Aim: the biaxial strain in the (111) plane that brings the volume per atom of Si (diamond) to 20.74 Å³, within 0.08 Å³. Method: PBE in CP2K 2026.2. The protocol allows runs at -2.4, -1.2, 0, +1.2 and +2.4 % and at no other settings.

Run 1 is at -2.4 %. It gives 19.62 Å³. The result so far is too low. Since stretching a crystal usually gives it more volume, I move to -1.2 %, which gives 20.00 Å³.

A straight line through the last two runs reaches the target at about +1.1 %. The nearest available setting is +1.2 %, which gives 20.78 Å³. This is close enough to 20.74 Å³, so no further run is needed.